## A crystal with a chosen ionisation energy among sheets that contain indium

This search covers 11 sheets that contain indium. The target ionisation energy is 6.3 eV, within 0.1 eV. Candidates are calculated one after the other with HSE06@PBE in GPAW. The structures used here come from a relaxation with r2SCAN+D3(BJ). That step came first.

For each candidate, earlier calculations provide the band gap. These values are listed below.

| candidate | form | band gap (eV) |
|---|---|---|
| Ga3In3Se4S2 | single layer | 2.419 |
| Ga2In4TeSe5 | 2 layers | 1.563 |
| InS | 2 layers | 2.178 |
| InBr3 | 2 layers | 3.934 |
| In2Se3 | 2 layers | 1.519 |
| GaIn3Te4 | single layer | 2.006 |
| GaIn2Se3 | single layer | 2.453 |
| Ga3InSe4 | 2 layers | 2.060 |
| InSe | 4 layers | 1.929 |
| Ga5InTe6 | 2 layers | 1.872 |
| InTe | single layer | 2.182 |

Among sheets that contain indium, a larger band gap mostly goes with a higher ionisation energy, according to earlier results. We use this to choose the next candidate.

First candidate: In2Se3. Its ionisation energy comes out at 5.9 eV.

The last result is too low, so the search moves to a larger band gap. Ga5InTe6 (1.872 eV) gives 5.3 eV.

The result of Ga5InTe6 contradicts the rule of thumb. It lies further from the target. The band gap is not the only factor. The search goes on. To bring the value up, we go to a larger band gap. The candidate GaIn2Se3, at 2.453 eV, gives 6.3 eV.

This crystal meets the target. The search is complete.